Runs with PBEsol in ABINIT 10.8.3 were used to locate the share of Li replaced by Na at which the volume per atom of Li2O (antifluorite) equals 9.351 Å³ to within 0.500 Å³. Runs are restricted to the following settings: 0, 37.5, 62.5, 75 and 100 %.

At 62.5 %, the first calculation gives 12.037 Å³. Too high, and one result says nothing about the direction. The next run, at 0 %, gives 7.990 Å³.

From the last two runs, a linear estimate lands at about 21 %. At 37.5 %, the closest setting available, the result is 10.494 Å³. Neither 0 % nor 37.5 % gets within the tolerance of the target value 9.351 Å³, although the target lies between their results and no setting lies between them. 37.5 % is nearer, at 10.494 Å³. Linear interpolation between the two gives about 20 %.

All runs mentioned so far are collected below in the order they were run.

```
share replaced (%)  volume per atom (Å³)
62.5                              12.037
0                                  7.990
37.5                              10.494
```